Finding the biaxial strain in the (010) plane that gives Ti2W3 (Fmmm) a chosen volume per atom

Using PBE+D3(BJ) in the unnamed code, we search for the biaxial strain in the (010) plane at which the volume per atom of Ti2W3 (Fmmm) comes to 15.40 Å³, allowing a deviation of 0.02 Å³. The calculations cover only the settings -2.25, -1.5, -0.75 and 0 %.

The search opens with a run at 0 %. It yields 15.66 Å³.

The value so far is too high. Since stretching a crystal usually gives it more volume, the next run moves to −1.5 %, which gives 15.40 Å³.

The result is close enough to the target of 15.40 Å³, so no further run is needed.